## The film height of Sb2TeSe2 (single layer) as a function of biaxial strain in its plane

The aim is to find the biaxial strain in its plane that brings the film height of Sb2TeSe2 (single layer) to 6.93 Å, within 0.01 Å. Each run is a PBEsol calculation in VASP 6.6.1. For reference, the available settings are 0, +0.75, +1.5 and +2.25 %, and no others.

At +0.75 %, the first calculation yields 6.87 Å.
The first value falls short of the target. A second run at +2.25 % shows the direction of change and gives 6.77 Å.
From the last two runs, a linear estimate gives roughly −0.15 %. The next run is at 0 %, the nearest available setting, with a result of 6.93 Å.
That is close enough to the target of 6.93 Å, and the search stops here.